Finding the biaxial strain in the (10-10) plane that gives Mg2Zn2SeS3 (P3m1) its wanted band gap

The task: find the biaxial strain in the (10-10) plane that gives Mg2Zn2SeS3 (P3m1) a band gap of 2.45 eV, within 0.02 eV. We use r2SCAN in VASP. PBEsol provides the relaxed crystal structures that these calculations start from. Only the settings 0, +0.8, +1.6 and +2.4 % are available for a run, and the search stays within them.

At 0 %, the first calculation yields 2.65 eV. The search starts at the end of the available range, but the value there is too high. As a result, every remaining candidate lies on one side, and +0.8 % comes next. It yields 2.55 eV. Drawing a straight line through the last two results, we expect the target at about +1.60 %. The closest setting we can use is +1.6 %, which yields 2.44 eV. The search ends here, since the result matches 2.45 eV within the tolerance.